Calculations with PBE, performed in VASP, are used to determine the biaxial strain in its plane at which InSe (single layer) attains an electron affinity of 4.885 eV, within 0.020 eV. No settings other than 0, +1, +2 and +3 % are accessible to calculation.

The search begins at 0 %, where the result is 4.546 eV. The value from the first run was too low, and that run already used an extreme setting. So the search can only go one way. +2 % comes next and gives 4.779 eV. The straight line through the two most recent points crosses the target at about +2.9 %. A run at +3 %, the nearest available setting, gives 4.894 eV. This result lies within the tolerance, and the search ended.